This entry searches for the strain along [001] under uniaxial stress at which the volume per atom of SnPbTe2 (P4/mmm) is 33.73 Å³, allowing 0.04 Å³. r2SCAN calculations in GPAW 26.7.0 supply the values. Runs are possible only at the following settings: 0, +0.8, +1.6 and +2.4 %.

At 0 % the result is 33.47 Å³. So far the result is too low. It is known that stretching a crystal usually gives it more volume. That points to +1.6 % as the next setting, and it gives 33.96 Å³.

The straight line through the two latest points crosses the target at roughly +0.85 %. At +0.8 %, the nearest setting, the value is 33.72 Å³. That is close enough to the target of 33.73 Å³, and the search stops after three runs.